Adjusting the biaxial strain in the (010) plane to obtain a chosen strain normal to the plane for TiO2 (Pbcn)

This part of the report searches for the biaxial strain in the (010) plane that gives TiO2 (Pbcn) a strain normal to the plane of −1.92 %, within 0.20 %, based on calculations with Buckingham in LAMMPS. Only the settings -2.4, -1.2, +1.2 and +2.4 % were available for the runs.

A first run was made at +1.2 % and gave −1.04 %. It is known that a crystal that is stretched in a plane usually gets thinner across it. As the current value was too high, this pointed towards +2.4 %, and that run returned −1.98 %. That is within the tolerance, so this run concluded the search.